Screening films with (11-20) faces for a chosen surface energy

We seek a crystal among 11 films with (11-20) faces with a surface energy of 0.148 J/m², within 0.020 J/m². The surface energy is computed for one candidate at a time. The calculations use PBEsol in GPAW 26.7.0.

Earlier calculations give the mean nearest-neighbour distance of each candidate. The table lists these values.

| candidate | crystal structure | film | mean nearest-neighbour distance (Å) |
|---|---|---|---|
| Ba2N(11-20) | R-3m | 5.9 Å | 2.488 |
| LiAlS2(11-20) | R3m | 9.4 Å | 2.228 |
| ZnCrTe2(11-20) | R-3m | 7.9 Å | 2.675 |
| HgSnN2(11-20) | P3m1 | 3.5 Å | 2.064 |
| MnCdTeSe(11-20) | R3m | 8.7 Å | 2.561 |
| YB2(11-20) | P6/mmm | 8.2 Å | 2.034 |
| Hg3Te2Se(11-20) | P3m1 | 4.5 Å | 2.670 |
| InAuSe2(11-20) | R3m | 4.3 Å | 2.509 |
| HgTe(11-20) | wurtzite | 6.9 Å | 2.765 |
| ZnCuS2(11-20) | P3m1 | 7.3 Å | 2.215 |
| In2AsP(11-20) | P3m1 | 8.4 Å | 2.540 |

Among films with (11-20) faces, a larger mean nearest-neighbour distance mostly goes with a lower surface energy. Earlier results show this. We use it to pick the next candidate. The search begins with ZnCrTe2(11-20). It gives 0.565 J/m². Too high. The next candidate needs a larger mean nearest-neighbour distance. We take HgTe(11-20), at 2.765 Å. The result is 0.162 J/m². This crystal meets the target of 0.148 J/m². The search stops here.